Selection of a crystal from crystals of space group P4/mmm by its maximum zone-centre phonon frequency without LO shift

Target: a maximum zone-centre phonon frequency without LO shift of 729.0 cm⁻¹, within 20.0 cm⁻¹. Candidates: 12 crystals of space group P4/mmm. Each is calculated in turn with MACE-MPA-0 in MACE 0.3.16. The candidates and their known mean atomic masses are as follows.

| candidate | mean atomic mass (u) |
|---|---|
| MnNi6Pd5 | 78.3 |
| HfNbO4 | 55.9 |
| TaCoRu2 | 110.5 |
| Ba3ZrSn2O9 | 59.0 |
| Sr2HfMnO6 | 50.5 |
| Ba3Hf2TaO9 | 72.9 |
| Ba2ZrRuO6 | 56.3 |
| LiZr2BiO6 | 49.4 |
| ScPtSn2 | 119.4 |
| NaLuBiI | 133.5 |
| TaNbIr2 | 164.6 |
| MgTi6AlC2 | 36.3 |

For crystals of space group P4/mmm, earlier results link the mean atomic mass to the maximum zone-centre phonon frequency without LO shift. A higher mean atomic mass mostly means a lower maximum zone-centre phonon frequency without LO shift. Candidates are chosen accordingly.

Run 1: Ba3Hf2TaO9. Result: 659.8 cm⁻¹. The value lies below the target. So the next candidate should have a lower mean atomic mass. Ba3ZrSn2O9 is chosen, at 59.0 u. Its result is 656.7 cm⁻¹. The rule of thumb fails for Ba3ZrSn2O9. Its result lies further from the target. Other factors besides the mean atomic mass matter. Since the value is too low, Sr2HfMnO6 follows. Its mean atomic mass of 50.5 u is lower. The calculation gives 716.1 cm⁻¹. This crystal matches the target of 729.0 cm⁻¹. The search is complete after three runs.